Which of these 14 crystals that contain platinum reaches a maximum zone-centre phonon frequency without LO shift of 266 cm⁻¹? A miss of up to 7 cm⁻¹ is allowed. We compute the maximum zone-centre phonon frequency without LO shift of one candidate after another, using MACE-MPA-0 in MACE 0.3.16.

The table below gives the known mean atomic mass of each candidate.

| candidate | structure | mean atomic mass (u) |
|---|---|---|
| Al2GaPt2 | P3m1 | 102.77 |
| Li6PtPb2 | P-62m | 72.35 |
| Pd3Pt3Sb2 | I-4m2 | 143.50 |
| Al6CuPt2 | I4/mmm | 68.40 |
| Pd2PtRuGe4 | Pm | 99.94 |
| Pt4SbAs7 | R3 | 118.88 |
| Al3FePt4 | P3m1 | 114.64 |
| Cu3Pt | Cu3Au type | 96.43 |
| PtGe2 | Cmce | 113.45 |
| Sr2PtWO6 | I4/m | 65.02 |
| Mn5Co3Pt2 | P4/mmm | 84.16 |
| PtRu2 | Immm | 132.41 |
| Nb6AlPt | Pm-3 | 97.44 |
| MnFePt6 | P4/mmm | 160.16 |

Earlier results for crystals that contain platinum show a pattern. Those with a higher mean atomic mass mostly have a lower maximum zone-centre phonon frequency without LO shift. This guides our choice. We begin with PtRu2. It gives 178 cm⁻¹. This is below the target. Next comes Al3FePt4, whose mean atomic mass is lower: 114.64 u. It gives 365 cm⁻¹. The last two results, joined by a straight line, point to a mean atomic mass of roughly 124.05 u. Next: Pt4SbAs7 (118.88 u), result 260 cm⁻¹. That matches 266 cm⁻¹. The search ends after three runs.